Search among crystals that contain aluminium for a given elastic constant C33

Sought: a crystal, out of 10 crystals that contain aluminium, whose elastic constant C33 is within 8.0 GPa of 85.6 GPa. Method: PBE. Program: the unnamed code. One candidate per run.

Table: mean nearest-neighbour distance of the candidates, from earlier calculations.

| candidate | mean nearest-neighbour distance (Å) |
|---|---|
| Ga3AlAs4 (P-4m2) | 2.48 |
| Al3NiPt (P3m1) | 2.49 |
| TiAlC2 (P4/mmm) | 2.15 |
| Al2Ga2AsN3 (R3m) | 2.01 |
| Al2Ga2AsP3 (R3m) | 2.40 |
| TaAlCu2 (P4mm) | 2.59 |
| InAlSb2 (R3m) | 2.74 |
| AlGaInAs3 (P3m1) | 2.51 |
| AlInBiAs (R3m) | 2.61 |
| Al2SbP (P3m1) | 2.47 |

In earlier results for crystals that contain aluminium, mean nearest-neighbour distance and elastic constant C33 mostly move in opposite directions, with a larger mean nearest-neighbour distance corresponding to a lower elastic constant C33. Candidates are chosen accordingly. First, Ga3AlAs4 is calculated, giving 100.5 GPa. Too high. Moving to a larger mean nearest-neighbour distance, AlGaInAs3 (2.51 Å) is calculated next and gives 118.4 GPa. The result for AlGaInAs3 moved away from the target, against the rule of thumb. The mean nearest-neighbour distance is therefore not all that counts. The search continues. Since the result exceeds the target, the search turns to TaAlCu2, whose mean nearest-neighbour distance is larger, at 2.59 Å. Its result is 164.5 GPa. Contrary to the rule, TaAlCu2 lies further from the target than the previous candidate, so the mean nearest-neighbour distance does not determine the result alone. Since the result exceeds the target, the search turns to InAlSb2, whose mean nearest-neighbour distance is larger, at 2.74 Å. Its result is 83.0 GPa. This crystal satisfies the tolerance for the target value 85.6 GPa, which ends the search after four runs.